# Setting the mean nearest-neighbour distance of Li3NbS4 (P-43m) by share of S replaced by Te

For Li3NbS4 (P-43m), I searched for the share of S replaced by Te that gives a mean nearest-neighbour distance of 2.3716 Å, within 0.0040 Å. The runs used PET-OMAD-S in UPET. The runs are limited to 0, 25, 50, 75 and 100 %.

Starting at 0 %, I got 2.3593 Å. My first run sat at the very end of the available settings. Its value came out too low. So the search can only move in one direction. I ran 25 % next. The result is 2.3785 Å. Between the neighbouring settings 0 % and 25 %, the result passes through 2.3716 Å. Neither of them lands within the tolerance, though. 25 % comes closest, with 2.3785 Å. If the result changed linearly between them, the target would sit at roughly 16 %.